**Which of the crystals of space group I-4 that contain silicon has the wanted formation energy**

This search covers 14 crystals of space group I-4 that contain silicon. The target is a formation energy of -0.69 eV/atom, within 0.10 eV/atom, and each candidate gets its own PBE run in VASP.

We already have the volume per atom of every candidate from earlier calculations. The table shows them.

```
candidate,volume per atom (Å³)
Si9Sn,21.674
ZnHgSiSe4,26.981
ZnAg2SiSe4,24.876
ZrSi2GeO8,9.795
YTaSi2O8,10.187
Be2SiGeAs4,19.834
Si2Ge4SnPb,26.138
HfSi4GeN8,10.933
SnSiO4,18.518
MgSi2GeAs4,24.304
Si9Pb,21.985
Ta5Nb5Si6,16.112
MgSi2GeN4,11.638
Cu2HgSiSe4,23.461
```

We use a trend from earlier results for crystals of space group I-4 that contain silicon: where the volume per atom is larger, the formation energy is mostly higher.

First candidate: Si9Pb, with 0.12 eV/atom. Since the result is too high, the next candidate has a smaller volume per atom: Ta5Nb5Si6, at 16.112 Å³, giving -0.65 eV/atom. This is the crystal we wanted. We stop here.